Task: find the strain along [0001] under uniaxial stress at which the uniaxial stress of FeBO3 (R-3c) reaches -3.71 GPa, within 0.40 GPa. Each trial is a PBEsol calculation in VASP 6.6.1. You may choose from -2, -1, +1 and +2 %, and no other settings are possible.

A first calculation at +1 % yields 1.85 GPa.

So far the result is too high, and it is known that more stretching needs more tensile stress. The search therefore continues with -2 % and obtains -3.78 GPa. That is close enough to -3.71 GPa to lie within the tolerance, so the search stops after two runs.